The search covers 10 films with (11-20) faces, looking for one with an electron affinity of 4.486 eV, within 0.050 eV. Each candidate is calculated separately with RPBE in GPAW. The structures themselves come from an earlier relaxation with PBEsol.

The table shows the band gap for every candidate, taken from earlier calculations.

| candidate | crystal structure | film | band gap (eV) |
|---|---|---|---|
| AlGa2Sb2P(11-20) | P3m1 | 6.3 Å | 0.157 |
| In2SbP(11-20) | R3m | 4.4 Å | 1.622 |
| SnGeSiC(11-20) | P3m1 | 3.7 Å | 0.791 |
| Al2Ga4BiSbP4(11-20) | – | 8 Å, Bi at the surface | 0.905 |
| Hg2SeS(11-20) | P3m1 | 6.4 Å | 1.302 |
| GaAlN2(11-20) | P3m1 | 4.7 Å | 1.723 |
| Ga2Te3(11-20) | R-3m | 4.1 Å | 1.129 |
| AlN(11-20) | P6_3/mmc | 13.2 Å | 2.096 |
| Al5Ga3In2N10(11-20) | – | 8 Å, In at the surface | 1.425 |
| SiC2(11-20) | P-3m1 | 4.4 Å | 0.187 |

A pattern from earlier results for films with (11-20) faces helps here: those whose band gap is larger mostly have an electron affinity that is smaller. The first candidate is AlGa2Sb2P(11-20), with an electron affinity of 4.722 eV. The value is above the target, so the next choice is SnGeSiC(11-20), with a larger band gap of 0.791 eV, and it gives 3.896 eV. A linear estimate from the last two results points to a band gap near 0.338 eV. The closest remaining candidate is SiC2(11-20), with 0.187 eV, and its result is 4.465 eV. That is close enough to the target to end the search, after three runs, with this crystal.